In this exercise we look for the share of S replaced by Br at which ReMo3S8 (Pmm2) has a lattice parameter b of 12.421 Å, within 0.010 Å. The calculations are done with r2SCAN+rVV10 in the unnamed plane-wave code. Only the settings 0, 3.12, 6.25 and 12.5 % are open to calculation, so the search proceeds over this list alone.

Starting at 12.5 %, we find 12.628 Å.

The first run sat at the very edge of the available settings, and its value came out too high. That leaves only one direction in which to move, so the next run uses 3.12 %. The result is 12.427 Å. This is within the tolerance of the target, so the search ends here.